Goal: among 12 crystals of two elements, a crystal with a transverse speed of sound of 3.9 km/s (within 0.1 km/s). Each candidate was run singly with r2SCAN+SOC in the unnamed plane-wave code. Listed below is the mean atomic mass of each candidate, known in advance.

\begin{tabular}{lrr}
\hline
candidate & structure & mean atomic mass (u) \\
\hline
CdSe & wurtzite & 95.7 \\
Li7Sn2 & Cmmm & 31.8 \\
Al2Mo & P6/mmm & 50.0 \\
CdS & wurtzite & 72.2 \\
CuAg & Pmmn & 85.7 \\
SnSe & rock salt & 98.8 \\
Si4Sn & C2/m & 46.2 \\
LaPd3 & Cu3Au type & 114.5 \\
LuIn3 & Cu3Au type & 129.9 \\
AlRu & CsCl type & 64.0 \\
CdTe & wurtzite & 120.0 \\
TiPd3 & Cu3Au type & 91.8 \\
\hline
\end{tabular}

Guide for the choice: in earlier results for crystals of two elements, those with a higher mean atomic mass mostly had a lower transverse speed of sound. First candidate: TiPd3. Its transverse speed of sound came out as 3.0 km/s. Below target, so the search went to AlRu, whose mean atomic mass of 64.0 u is lower. Result: 3.8 km/s. That matched the target of 3.9 km/s within the tolerance, and the search among crystals stopped here.